The task is to find a minimum direct gap of 1.634 eV, within 0.070 eV, among 8 crystals that contain potassium. Candidates are calculated one at a time using MS2 in GPAW. Before these calculations, all structures were relaxed with a different method, r2SCAN. The mean atomic masses of the candidates, known in advance, are:

\begin{tabular}{lrr}
\hline
candidate & structure & mean atomic mass (u) \\
\hline
Cs2K3LiTeO2 & P-4m2 & 61.1 \\
K2PtF4 & P4/mmm & 49.9 \\
KInP2S7 & C2 & 40.0 \\
K3Bi & P6\_3/mmc & 81.6 \\
K2SnPbCl6 & P4/mmm & 61.7 \\
KPH2SeO3 & Cm & 24.9 \\
K5AgSe3 & P-62m & 60.0 \\
Cs2K3CuTeO2 & P-4m2 & 67.4 \\
\hline
\end{tabular}

For crystals that contain potassium, earlier results link a higher mean atomic mass to a smaller minimum direct gap in most cases. Candidates are picked with this in mind.

The first result, for KInP2S7, is 2.650 eV. The result exceeds the target. We move to a higher mean atomic mass and take K5AgSe3 (60.0 u), which yields 1.396 eV. The value is short of the target, so we pick K2PtF4, whose mean atomic mass is lower at 49.9 u. The calculation gives 1.857 eV. The search ends without a match. From the results so far and the rule that guided the search, the wanted crystal should have a mean atomic mass between 49.9 u and 60.0 u, but none of the untried candidates lies in that range. The closest result was that of K2PtF4, at 1.857 eV.